Objective: the strain along [010] under uniaxial stress at which Sr2CaTi3O9 (Cmmm) has a density of 4.88 g/cm³, to within 0.01 g/cm³. Method: LDA as implemented in VASP 6.6.1. Calculations are available only at the following settings: -2, -1, 0, +1 and +2 %.

The search starts at 0 %, giving 4.90 g/cm³. The result so far is too high. Given that stretching a crystal usually lowers its density, +2 % is chosen next and yields 4.85 g/cm³.

From a straight line through the last two runs, the target lies at about +0.8 %. The run at +1 %, the closest available setting, gives 4.88 g/cm³. This agrees with the target within the tolerance. The search ends after three runs.